Goal: an electron affinity of 1.338 eV for LaCuO2 (R-3m), within 0.007 eV, by adjusting the thickness of a film with (11-20) faces. Calculations: r2SCAN, VASP. I have 3.9, 5.8, 7.7 and 9.6 Å to choose from when setting up runs, and nothing in between.

I began with 3.9 Å and got 1.511 eV. Since the starting setting was already an extreme one and the result was too high, I could only move in one direction. The next run, with 7.7 Å, gives 1.355 eV. Right direction, not far enough yet. Next is 9.6 Å, giving 1.338 eV. The target of 1.338 eV is met within the tolerance, and the search stops.